**Matching a target minimum direct gap within crystals of space group R3m**

One at a time, candidates from 11 crystals of space group R3m are calculated with LDA in GPAW, until one shows a minimum direct gap of 3.8 eV within 0.1 eV.

The candidates and their mean nearest-neighbour distance, as found in earlier calculations, are as follows.

| candidate | mean nearest-neighbour distance (Å) |
|---|---|
| TlBiTeSe | 3.02 |
| MgHgSe2 | 2.57 |
| MgZnSe2 | 2.44 |
| GePbTe2 | 2.99 |
| CdZnS2 | 2.34 |
| WS2 | 2.38 |
| MgPbTeSe | 2.88 |
| SrZrO3 | 2.13 |
| ZnGaPS | 2.31 |
| MgCdSe2 | 2.56 |
| Bi2Te2Se | 2.99 |

For crystals of space group R3m, earlier results suggest that the minimum direct gap is mostly smaller where the mean nearest-neighbour distance is larger. The choice of candidates follows this trend.

1. The first candidate is WS2, with a minimum direct gap of 2.0 eV.
2. The result is below the target. The next candidate, SrZrO3, has a smaller mean nearest-neighbour distance of 2.13 Å and gives 3.8 eV.

Since the value is within the tolerance, this crystal is the answer, and no further crystals need to be checked.